### Searching crystals that contain vanadium for a given bulk modulus

The aim is to find, among 10 crystals that contain vanadium, one with a bulk modulus of 55.5 GPa, within 0.7 GPa. Candidates are calculated one by one with PBE+D3(BJ) in the unnamed code.

The table lists the formation energy of each candidate, taken from earlier calculations.

```json
[
  {"candidate": "V2Mo2O11 (R-3m)", "formation energy (eV/atom)": -1.9953},
  {"candidate": "VSnS4 (P-3m1)", "formation energy (eV/atom)": -0.6650},
  {"candidate": "VSeS (P3m1)", "formation energy (eV/atom)": -0.8403},
  {"candidate": "VPtS4 (P2/m)", "formation energy (eV/atom)": -0.6139},
  {"candidate": "V2O5 (P-1)", "formation energy (eV/atom)": -2.2249},
  {"candidate": "VS2 (CdI2 type)", "formation energy (eV/atom)": -0.9984},
  {"candidate": "V2Se3S (P-3m1)", "formation energy (eV/atom)": -0.7692},
  {"candidate": "VSnSe4 (P-3m1)", "formation energy (eV/atom)": -0.4392},
  {"candidate": "V2O5 (Pmmn)", "formation energy (eV/atom)": -2.2464},
  {"candidate": "ScVCl8 (P2)", "formation energy (eV/atom)": -1.5114}
]
```

The choice is guided by earlier results for crystals that contain vanadium: where the formation energy is higher, the bulk modulus is mostly lower.

Starting with V2Se3S gives 48.7 GPa. The last result is too low. A lower formation energy points to VS2 (-0.9984 eV/atom), which gives 55.0 GPa. That matches 55.5 GPa within the tolerance. The search stops after two runs.